Which of 9 crystals that contain calcium has a band gap of 3.41 eV, within 0.10 eV? The band gap is calculated with SCAN in VASP, one candidate at a time. The crystal structures were relaxed beforehand with PBEsol, a different method from the one used for these values.

For every candidate, the mean atomic mass is already available:

```
candidate	structure	mean atomic mass (u)
CaTa2SnO7	Imma	57.52
Ca2Si	Pnma	36.08
CaGeO3	R-3c	32.14
Sr2CaMoO6	Fm-3m	40.73
CaZn2	Imma	56.95
Ca2TiSnO6	P4/mmm	34.27
CaPd2As2	I4/mmm	80.55
CaTi2Ga2	P4/nmm	55.05
RbCaAs	P4/nmm	66.82
```

The choice is guided by earlier results for crystals that contain calcium, where a smaller band gap is mostly found together with a higher mean atomic mass. First, Sr2CaMoO6 is calculated, giving 2.47 eV. Too low. A lower mean atomic mass is needed, so CaGeO3 (32.14 u) is next, giving 3.36 eV. The search among the candidates therefore ends with this crystal, whose result lies within the tolerance.